## Locating a target density for SiC (wurtzite) by scanning the biaxial strain in the (0001) plane

At which biaxial strain in the (0001) plane does SiC (wurtzite) attain a density of 3.364 g/cm³, within 0.006 g/cm³? Tersoff calculations in LAMMPS address this. Within this study, simulations are restricted to -1, -0.5, 0, +0.5 and +1 %.

The first run, at -0.5 %, gives 3.331 g/cm³.

Physical reasoning sets the next step: stretching a crystal usually lowers its density. As the value is too low, the search continues at -1 % and obtains 3.361 g/cm³. This value is within the tolerance, and the search stops here after two runs.